### Tuning the volume per atom of Hf2Ti3N5 (C2/m) through the biaxial strain in the (001) plane

We look for the biaxial strain in the (001) plane that brings the volume per atom of Hf2Ti3N5 (C2/m) to 9.972 Å³, with a tolerance of 0.020 Å³. The calculations use PBEsol as implemented in VASP 6.6.1. Runs can be carried out at -2.4, -1.6, -0.8 and 0 % but not in between or beyond these settings.

Our first run is at 0 % and gives 10.201 Å³.

It is well established that stretching a crystal usually gives it more volume. With the current value too high, the sensible next choice is -1.6 %, and it yields 9.978 Å³. The result falls within the tolerance, which completes the search in two runs.